Screening crystals that contain chromium for a specified maximum instantaneous d-shell moment

The aim here is to identify, among 13 crystals that contain chromium, a crystal whose maximum instantaneous d-shell moment equals 2.13 μB within 0.09 μB. Candidates are calculated one after another with PBEsol+DMFT in w2dynamics. Relaxation of the crystal structures was carried out in advance with PBEsol. The calculations assume a paramagnet at 600 K.

Earlier calculations provide the maximum lasting d-shell moment for every candidate, as given in the following table.

\begin{tabular}{lrr}
\hline
candidate & structure & max. lasting moment of a d shell (μB) \\
\hline
Hf8Cr & I4/mmm & 0.815 \\
CrBiO3 & R3c & 2.894 \\
CrRh3 & Cu3Au type & 1.630 \\
CrAu4 & C2/m & 4.327 \\
Cr5Co & Cmmm & 0.851 \\
Cr2CoSe4 & C2/m & 3.090 \\
CrPt & P4/mmm & 1.541 \\
MnCrB2 & P2/c & 0.656 \\
CrPt5 & Cmmm & 3.151 \\
CrCu5 & Cmmm & 4.015 \\
Cr2Pd3Pt3 & Fmmm & 3.645 \\
Cr3Se4 & P-1 & 3.350 \\
V8Cr & I4/mmm & 0.272 \\
\hline
\end{tabular}

In earlier results for crystals that contain chromium, the maximum lasting d-shell moment and the maximum instantaneous d-shell moment mostly rise together, those with a larger maximum lasting d-shell moment having a larger maximum instantaneous d-shell moment. This serves as a guide to the choice.

The first candidate is CrPt5, for which the maximum instantaneous d-shell moment comes out as 3.48 μB.

The result lies above the target. A candidate with a smaller maximum lasting d-shell moment is therefore selected, namely Cr5Co, at 0.851 μB, and its calculation yields 2.06 μB.

The search thus concludes with Cr5Co, whose value of 2.06 μB meets the target.